Tuning the bulk modulus of AlN (wurtzite) through the biaxial strain in the (10-10) plane

For AlN (wurtzite), we look for the biaxial strain in the (10-10) plane that brings the bulk modulus to 191.58 GPa, allowing a tolerance of 0.80 GPa. Each run is a PBEsol calculation in Quantum ESPRESSO. Only the following settings can be computed: -0.5, 0, +0.5 and +1 %.

A first run at 0 % gives a value of 201.90 GPa.

We are too high so far, but one point alone does not show the direction. A run at +1 % gives 191.59 GPa. This value is close enough to the target, so the search is finished.